Exercise: search 15 crystals that contain carbon for a mean nearest-neighbour distance of 2.230 Å. The tolerance is 0.030 Å. We calculate one candidate at a time with PBE in GPAW.

The following table lists the mean atomic mass of each candidate, which is known beforehand.

| candidate | structure | mean atomic mass (u) |
|---|---|---|
| Ta3V2C5 | C2/m | 70.48 |
| Si3GeC2 | I-4m2 | 30.15 |
| NbCrC2 | R-3m | 42.23 |
| ScZnTlC2 | P-4m2 | 67.75 |
| Ta3NbC4 | Pm-3m | 85.47 |
| Hf3Al3C5 | P6_3/mmc | 61.50 |
| Pb3C | P-4m2 | 158.40 |
| NbAlC2 | P3m1 | 35.98 |
| NbSi2Ge2C | P3m1 | 51.06 |
| NaC | I4_1/acd | 17.50 |
| LaB2C2 | P4/mbm | 36.91 |
| CsLu2AsC | P4mm | 113.96 |
| ZrHf2MoC4 | C2/m | 74.02 |
| Si3Ge2C | Imm2 | 40.25 |
| Si2C | P3m1 | 22.73 |

Among crystals that contain carbon, a higher mean atomic mass mostly goes with a larger mean nearest-neighbour distance. This is known from earlier results. It helps us choose the next candidate.

The first candidate is Si2C. Its mean nearest-neighbour distance comes out as 1.974 Å. The result falls short of the target. The next candidate should have a higher mean atomic mass. We take Hf3Al3C5, whose mean atomic mass is 61.50 u, and obtain 2.138 Å. A linear estimate from the last two results suggests a mean atomic mass of about 83.25 u. Among those left, Ta3NbC4 is nearest, at 85.47 u. Its result is 2.239 Å. This lies within the tolerance. The search therefore stops at this crystal.